This part of the data set looks for a crystal among 15 crystals of space group P2/m that contain oxygen whose density is 5.956 g/cm³, to within 0.200 g/cm³. Candidates are calculated one after the other with r2SCAN in VASP 6.6.1. Each candidate's mean atomic mass was already known, and these values are collected below.

| candidate | mean atomic mass (u) |
|---|---|
| MgZn4CdO6 | 41 |
| NbVMo2O8 | 39 |
| HfTiO | 81 |
| Y4AsClO4 | 53 |
| HfGe4SnO8 | 51 |
| Cu7AuO4 | 59 |
| Ca5CdO6 | 34 |
| GaCd4AgO6 | 60 |
| Sc2CuAgO4 | 41 |
| BaSrHfSnO6 | 62 |
| Ca5ZnO6 | 30 |
| Mg7ZnO8 | 23 |
| GaInCd4O6 | 61 |
| Zr3SiO8 | 36 |
| Co2CuPdO4 | 44 |

In earlier results for crystals of space group P2/m that contain oxygen, a higher density mostly appears together with a higher mean atomic mass, and the search used this relation to decide which candidates to calculate. The search begins with HfTiO, and the calculation gives 9.772 g/cm³. That result is too high, so the next candidate is a crystal with a lower mean atomic mass: Co2CuPdO4, whose mean atomic mass is 44 u. It gives 7.277 g/cm³. Drawing a straight line through the two most recent results places the target near a mean atomic mass of 24 u. The nearest remaining candidate is Mg7ZnO8 (23 u), which yields 4.057 g/cm³. Since the value lies below the target, the search moves to a higher mean atomic mass and takes NbVMo2O8 (39 u), which yields 5.914 g/cm³. With this the search ended, since this crystal meets the target of 5.956 g/cm³, after four runs in total.